Calculations with PBE in VASP serve to establish the biaxial strain in the (001) plane at which YGaH2O4 (Pm) attains a band gap of 3.14 eV, within 0.01 eV. The available runs are restricted to the settings -3, -2, -1 and 0 %.

Starting at -2 %, the calculation returns 3.26 eV. The result lies above the target. To establish the direction, a second calculation is carried out at -3 %, which yields 3.31 eV. A linear estimate from the last two runs places the target near +0.4 %. The closest setting available, 0 %, yields 3.14 eV. The result agrees with the target of 3.14 eV within the tolerance, so no further run is needed.